## The pressure at which ZrTiSi2 (Pmmm) attains a specified lattice parameter c

The lattice parameter c of ZrTiSi2 (Pmmm) is to be brought to 4.2213 Å, within 0.0200 Å, by adjusting the pressure. All runs use optB88-vdW in CP2K. The runs were restricted to 0, 4, 8, 12 and 16 GPa, and no other settings can be evaluated.

At 0 GPa, the initial calculation yields 4.5765 Å. At this stage the result is too high. It is known that pressure usually shortens the lattice parameters. The search therefore moves to 4 GPa, where the value is 4.4433 Å. On a linear estimate from the last two runs, about 10.7 GPa is required. The run at 12 GPa, closest to this, gives 4.2755 Å. A straight line through the last two runs reaches the target at about 14.6 GPa. The nearest available setting, 16 GPa, gives 4.2129 Å. The target is thereby reached within the tolerance, which ends the search after a total of four runs.